### Progress on adjusting pressure to bring the lattice parameter a of TaAgW3 (Cm) to a target value

The question for TaAgW3 (Cm) is at which pressure its lattice parameter a reaches 13.30 Å, within 0.01 Å. We answer it with EAM calculations in LAMMPS. We can run the calculation at 0, 2.5, 5 and 7.5 GPa, but not at settings between these values.

Our first calculation was done at 0 GPa. It gives 13.40 Å. Our current value was too high. Physics helps here: pressure usually shortens the lattice parameters. That fixes the side of the next setting, 2.5 GPa, and the run there gave 13.35 Å.

From a linear estimate through the last two points, the target lies near 5.0 GPa. We ran the closest available setting, 5 GPa, and obtained 13.30 Å. This result is inside the tolerance, so the search is complete.